# Selection from point defects in crystals that contain antimony by defect formation energy

The task is to find, among 9 point defects in crystals that contain antimony, a crystal with a defect formation energy of 1.5 eV, within 0.1 eV. Candidates are calculated one at a time with PBE in VASP.

Previously calculated values of maximum shift of a host atom are as follows.

```
candidate      crystal structure                                                       defect  max. shift of a host atom (Å)
AlGa4InSb6                  P3m1            Al-on-Ga antisite (site 3 of 4), cell of 36 atoms                          0.005
Al2In3Sb3As2                Imm2  In-on-Al antisite (next to 2 As and 2 Sb), cell of 30 atoms                          0.152
In5SbAsP3                    R3m             As-on-P antisite (site 2 of 3), cell of 30 atoms                          0.066
ScBi2SbTe4Se2                  –  Te vacancy (next to 1 Sb and 2 Sc), sheet, cell of 19 atoms                          0.412
Fe2SbAsO6                    R3m                    O vacancy (2-fold site), cell of 29 atoms                          0.801
Al3GaSb3As                   R3m                                 As vacancy, cell of 31 atoms                          0.907
Ga3InSb2As2                   Pm                            Ga interstitial, cell of 33 atoms                          0.203
GaIn2Sb3                    P3m1                                 Ga vacancy, cell of 23 atoms                          0.813
AlGaIn4Sb6                    Pm   Sb vacancy (next to 1 Al, 1 Ga and 2 In), cell of 23 atoms                          0.648
```

As a guide, earlier data on point defects in crystals that contain antimony show that the defect formation energy is mostly higher for those whose maximum shift of a host atom is larger.

1. First, the In-on-Al antisite in Al2In3Sb3As2 is calculated. Its defect formation energy is 0.2 eV.
2. The result is too low. The next candidate, the Te vacancy in ScBi2SbTe4Se2, has a larger maximum shift of a host atom (0.412 Å) and gives 2.1 eV.
3. Since the value exceeds the target, a crystal with a smaller maximum shift of a host atom is chosen next. This is the Ga interstitial in Ga3InSb2As2, at 0.203 Å, which gives 1.2 eV.

Outcome of the screening: no match. Expected range of maximum shift of a host atom, from the results and the search rule: 0.203 Å to 0.412 Å. Untried candidates in that range: none. Closest computed value: 1.2 eV, for the Ga interstitial in Ga3InSb2As2.